**ScAl3C3 (P6_3/mmc): solving for the biaxial strain in the (0001) plane at a wanted minimum optical phonon frequency**

The aim is the biaxial strain in the (0001) plane at which ScAl3C3 (P6_3/mmc) has a minimum optical phonon frequency of 60 cm⁻¹ (tolerance 2 cm⁻¹). Runs were done with PET-OMAD-S in UPET. The setting can only take the values 0, +0.75, +1.5 and +2.25 %.

The initial calculation at 0 % gives 84 cm⁻¹. Too high at the extreme setting means the remaining settings are all on one side. The next run uses +1.5 % and returns 61 cm⁻¹. The target was 60 cm⁻¹, and this result is within the tolerance, which ends the search.